**Searching over the pressure for a target mean nearest-neighbour distance in RbLaO2 (R-3m)**

The task is to find the pressure at which RbLaO2 (R-3m) has a mean nearest-neighbour distance of 2.5639 Å, within 0.0030 Å. The calculations are carried out with AM05 in Quantum ESPRESSO 7.5. The runs are restricted to 0, 2.5, 5 and 7.5 GPa, and no other settings can be used.

Starting at 0 GPa, we obtain 2.5894 Å.

The value so far is too high. Since pressure usually brings the atoms closer together, the next setting should be 2.5 GPa, which gives 2.5637 Å.

This result is close enough to the target, so no further runs are needed.

By interpolation between the runs, the setting for exactly 2.5639 Å is about 2.48 GPa.